**Finding a match for a specified band gap among crystals with the wurtzite structure**

We searched among 8 crystals with the wurtzite structure for one with a band gap of 1.4 eV, within 0.1 eV, calculating the band gap with revPBE in GPAW for one candidate at a time. Prior to these calculations, the crystal structures were relaxed with PBE.

The known values of the mean atomic mass for the candidates are collected in the following table.

```
candidate  mean atomic mass (u)
InP                        72.9
GeC                        42.3
CdS                        72.2
GaN                        41.9
ZnS                        48.7
WAs                       129.4
SiC                        20.0
GaP                        50.3
```

Since earlier results for crystals with the wurtzite structure show that a smaller band gap is mostly found where the mean atomic mass is higher, the search was directed accordingly. We began with InP, for which the calculation yields 0.6 eV. As the value lies below the target, the search continued with GeC, which has a lower mean atomic mass of 42.3 u and gives 2.4 eV. A straight line through the last two results puts the target at a mean atomic mass of about 59.3 u. Of the candidates left, GaP comes nearest, with 50.3 u. It gives 1.4 eV. This crystal is therefore the one sought, and the search ended after three runs.